## Finding the biaxial strain in the (110) plane at which AlNi (CsCl type) reaches a target density

The density of AlNi (CsCl type) depends on the biaxial strain in the (110) plane. Using PET-MAD-S 1.6 in UPET 0.3.1, we search for the setting that brings it to 6.16 g/cm³, within 0.01 g/cm³. Each run must use one of the following settings: -1.6, -0.8, 0, +0.8 and +1.6 %.

A first calculation is made at -0.8 %. The result is 6.14 g/cm³. It is known that stretching a crystal usually lowers its density. With the present value too low, the search therefore continues with -1.6 %, and the result is 6.21 g/cm³. The settings -1.6 % and -0.8 % are neighbours, and the target of 6.16 g/cm³ lies between their results, but neither result is within the tolerance. The closer of the two is -0.8 %, with 6.14 g/cm³. A straight line between the two results reaches the target at about -1.03 %.